### Search among crystals that contain yttrium for a wanted longitudinal speed of sound

Which of 15 crystals that contain yttrium has a longitudinal speed of sound of 7.569 km/s, within 0.200 km/s? To answer this, the longitudinal speed of sound was calculated for one candidate at a time with MACE-MPA-0 in MACE.

For reference, the table below lists the mean nearest-neighbour distance of all candidates, taken from earlier calculations.

```
candidate           mean nearest-neighbour distance (Å)
Y2BiSbO7 (Imma)                                    2.13
LaY5Nb2O14 (C2/m)                                  2.12
Y2PTe2O (P-3m1)                                    2.66
LuYTa2O8 (C2)                                      1.97
YTaO4 (P2_1)                                       2.04
YScAsTe (Cm)                                       2.82
Y3Sc2InN6 (C2/m)                                   2.31
YTaN2 (P6_3/mmc)                                   2.26
YScSi2O7 (C2)                                      1.74
LaYSb2 (R-3m)                                      3.17
Y3ScNi4Sb4 (P-43m)                                 2.71
YSc3InN5 (Imm2)                                    2.28
YScN2 (P4/nmm)                                     2.27
NaYBiI (P4/mmm)                                    3.17
LaYAl2O6 (P4/mmm)                                  2.04
```

The choice of candidates was guided by earlier results for crystals that contain yttrium, in which those with a larger mean nearest-neighbour distance mostly show a lower longitudinal speed of sound.

Calculation starts with LaYSb2, which gives 4.012 km/s. Below target. Next is YScN2, chosen for its smaller mean nearest-neighbour distance (2.27 Å), with the result 8.427 km/s. The linear estimate based on the last two results is a mean nearest-neighbour distance of about 2.44 Å. Of the candidates not yet calculated, Y3Sc2InN6 (2.31 Å) lies nearest and yields 7.515 km/s. This crystal is therefore the one sought, and the search ends here.